### Locating the pressure at which MgTi2O4 (spinel) reached the desired mean nearest-neighbour distance

For MgTi2O4 (spinel), the aim was to find the pressure at which the mean nearest-neighbour distance came to 1.9548 Å, to within 0.0020 Å. This was done by calculations with LDA, using SIESTA. Only the settings 0, 2.5, 5 and 10 GPa were open to calculation.

The value obtained in the first run, at 0 GPa, was 1.9640 Å.

Because pressure usually brings the atoms closer together, and the value up to this point was too high, 2.5 GPa was taken as the next setting. It yielded 1.9542 Å.

This lay within the tolerance of the target, and the search ended there after two runs.

Exactly 1.9548 Å would have required a setting of about 2.35 GPa, as interpolated between the runs.